What biaxial strain in the (0001) plane brings the mean nearest-neighbour distance of MgGeN2 (R3m) to 1.8704 Å? We accept anything within 0.0010 Å and find it with r2SCAN calculations in VASP. The settings we can run are -0.75, 0, +0.75 and +1.5 %, and those are the only ones available to us.

We begin at −0.75 %, which gives 1.8678 Å. The result is too low. It helps to recall that stretching a crystal usually moves its atoms apart. Following that, we try 0 %, which gives 1.8738 Å. We end up with −0.75 % and 0 %, two neighbouring settings whose results bracket 1.8704 Å without either falling within the tolerance. The closer one is −0.75 %, at 1.8678 Å. A straight line between them crosses the target at about −0.42 %.